The ionisation energy of films that contain titanium: finding a suitable crystal

Among 15 films that contain titanium, we seek one whose ionisation energy is 7.6 eV, to within 0.1 eV. Each candidate is calculated in turn with PBEsol, using VASP 6.6.1.

The mean nearest-neighbour distance of each candidate is known from earlier calculations and is listed in the following table.

| candidate | crystal structure | film | mean nearest-neighbour distance (Å) |
|---|---|---|---|
| Ti2SnBrN3(110) | P4/mmm | 4.3 Å | 2.0926 |
| HfTiO4(110) | Pmc2_1 | 7.1 Å | 1.8627 |
| KTiSe2(11-20) | R3m | 7.5 Å | 2.6370 |
| Sr2HfTiO6(100) | I4/m | 8.4 Å | 2.0375 |
| TiO2(010) | Pbca | 9.2 Å | 1.8465 |
| ZrTiO4(010) | P2_1/m | 3.8 Å | 1.8575 |
| CaTiO3(100) | Pnma | 5.4 Å | 1.9270 |
| Ti2GeO6(001) | C2 | 5.9 Å | 1.7014 |
| ZrTiPb2O6(010) | Amm2 | 8.0 Å | 2.0174 |
| TiZnO3(0001) | R-3 | 4.6 Å | 1.8817 |
| TiSnO4(100) | I-4m2 | 7.7 Å | 1.9158 |
| Ti2CoAuGe2(100) | Pmn2_1 | 3.8 Å | 2.3460 |
| Ti2SeO3(001) | – | 9 Å, Se at the surface | 1.9163 |
| TiRuTe(110) | half-Heusler | 4.3 Å | 2.3740 |
| MgTiNi2Bi2(11-20) | R3m | 4.3 Å | 2.4252 |

The choice is guided by a tendency seen in earlier results for films that contain titanium: a larger mean nearest-neighbour distance mostly goes with a lower ionisation energy. Starting with Ti2CoAuGe2(100), we obtain 4.6 eV. Since the value is too low, the next candidate should have a smaller mean nearest-neighbour distance. We choose TiO2(010) (1.8465 Å), which gives 7.9 eV. A straight line through the last two results puts the target at a mean nearest-neighbour distance of about 1.8919 Å. Of the remaining candidates, TiZnO3(0001) comes nearest (1.8817 Å), and it gives 6.0 eV. Too low a value calls for a smaller mean nearest-neighbour distance. The next candidate is ZrTiO4(010), at 1.8575 Å, and it yields 7.6 eV. This meets the requirement, and the search is complete after four runs.